Determination of the pressure at which CaHfFe2O6 (R32) attains a target net spin moment per atom

It was to be determined at which pressure the net spin moment per atom of CaHfFe2O6 (R32) comes to 0.586 μB within 0.001 μB. Calculations were performed with SIESTA at the PBE level. All structures had been relaxed previously, using PBEsol. The accessible settings are restricted to 0, 1.5, 3 and 6 GPa, and no runs are possible at any other value.

A first calculation was made at 0 GPa, yielding 0.592 μB. A value above the target was obtained in the first run, which used a setting at one end of the range. The search is therefore continued on the one remaining side, with 3 GPa. The result is 0.586 μB. The target of 0.586 μB is thus met within the tolerance, and the search is ended after two runs.